### NbWS4 (P-6m2): biaxial strain in the (0001) plane needed for a given mean nearest-neighbour distance

Looking for the biaxial strain in the (0001) plane that gives NbWS4 (P-6m2) a mean nearest-neighbour distance of 2.431 Å (within 0.001 Å). Using PBE+D3(BJ) in VASP. We can compute at -1, -0.5, 0, +0.5 and +1 % and at no other settings.

Started at 0 %. Result: 2.435 Å. The result is too high. From physics, stretching a crystal usually moves its atoms apart. So the search goes to −1 %. It gives 2.428 Å. From a straight line through the last two results: about −0.57 %. Nearest setting, −0.5 %, gives 2.431 Å. Close enough to 2.431 Å. Search done after three runs.